Screening crystals that contain germanium for a target formation energy

The formation energy is to be calculated, candidate by candidate, for 10 crystals that contain germanium until one matches 0.3494 eV/atom within 0.0800 eV/atom. All runs use PBEsol in VASP 6.6.1.

For each candidate, the volume per atom is known from earlier calculations and is listed below.

```
candidate,structure,volume per atom (Å³)
Si6GePb3,R3m,25.6
HgGeO3,C2/m,12.2
Zr4GeO10,I4/mmm,10.6
RuGe2,Cmce,16.0
Hf2Si3Ge5,I-4m2,23.7
Na2ZnGeO4,Pmm2,10.5
CoNi2Si2Ge,Pm,11.7
Si6GeSn3C2,P3,19.1
NiPdGe2,Pmn2_1,14.6
Mg2Ge3Sn3O8,Pm,14.1
```

Earlier results for crystals that contain germanium show that a larger volume per atom mostly goes with a higher formation energy, which guides the choice of candidates.

We start with RuGe2, which gives -0.1371 eV/atom. Since the value lies below the target, we choose Si6GeSn3C2, a crystal with a larger volume per atom (19.1 Å³). It returns 0.1887 eV/atom. Too low: the next candidate needs a larger volume per atom. Hf2Si3Ge5, at 23.7 Å³, yields 0.3287 eV/atom. With the target of 0.3494 eV/atom met, this crystal is the one sought, found after three runs.